## Screening crystals that contain germanium by effective electron mass

This search covers 12 crystals that contain germanium. The target is an effective electron mass of 0.38 mₑ, within 0.01 mₑ. We run r2SCAN in VASP 6.6.1 for one candidate at a time.

Here is the band gap for each candidate, taken from earlier calculations.

```
candidate          band gap (eV)
SiGe5N8 (Pm)                 3.0
Si5Ge7P16 (P1)               0.5
SiGeSnS6 (Cc)                2.2
TiHg4GeSe8 (C2)              1.0
ZrSiGeO6 (P2)                5.2
Si2GeSnO8 (Pm)               3.2
Hf3Si6Ge3N16 (P1)            3.4
MgZnGe2O6 (Cm)               1.0
SiGeO4 (Fmmm)                4.8
ZrGeO4 (Pmmn)                1.7
SiGe (wurtzite)              0.7
ZrGe3O8 (C2/m)               2.7
```

Among crystals that contain germanium, the effective electron mass is mostly larger where the band gap is larger. This is known from earlier results. We choose candidates with it in mind. The search begins with ZrSiGeO6, which gives 0.69 mₑ. This is too high. So we pick a crystal with a smaller band gap: SiGeSnS6, with 2.2 eV. It gives 0.63 mₑ. Too high. We move to a smaller band gap and choose Si5Ge7P16, whose band gap is 0.5 eV. The result is 0.37 mₑ. So this crystal is the one we wanted. We stop.